### Locating a crystal with a chosen electron affinity among films that contain oxygen

Aim of this experiment: find, among 11 films that contain oxygen, one with an electron affinity of 3.55 eV (tolerance 0.10 eV). Method: LDA in VASP 6.6.1, one candidate after the other. We took the crystal structures from an earlier relaxation with r2SCAN. For each candidate, the band gap is known from previous calculations, as listed here.

| candidate | crystal structure | film | band gap (eV) |
|---|---|---|---|
| Sr2ZrTiO6(100) | I4/m | 11.2 Å | 2.9 |
| BSbO4(110) | I4_1/amd | 6.7 Å | 1.5 |
| HfO2(001) | P2_1/c | 7.9 Å | 4.1 |
| MgSb2O6(100) | P4_2/mnm | 7.1 Å | 1.8 |
| GaCuO2(11-20) | R-3m | 8.9 Å | 0.8 |
| Au2O3(010) | Fdd2 | 12.8 Å | 0.2 |
| AuO(001) | C2/c | 5.1 Å | 0.2 |
| BaMgC2O6(11-20) | R-3m | 10.1 Å | 3.7 |
| YClO(100) | P4/nmm | 7.7 Å | 4.5 |
| HfSiO4(110) | I4_1/amd | 9.3 Å | 4.4 |
| CsReO4(001) | I4_1/amd | 7.3 Å | 4.3 |

The choice is guided by earlier results for films that contain oxygen. In those, crystals with a larger band gap mostly show a smaller electron affinity.

We start with BSbO4(110) and obtain an electron affinity of 6.86 eV. The result is above the target. We therefore choose a candidate with a larger band gap, namely YClO(100) (4.5 eV), and obtain 2.48 eV. Joining the two latest results by a straight line, we expect the target near a band gap of 3.8 eV. We take BaMgC2O6(11-20), whose band gap of 3.7 eV is nearest, and obtain 3.09 eV. A straight line through the last two results puts the target at a band gap of about 3.1 eV. Of the remaining candidates, Sr2ZrTiO6(100) (2.9 eV) comes nearest. It gives 3.51 eV. The search is complete: this is the crystal we were after, found after four runs.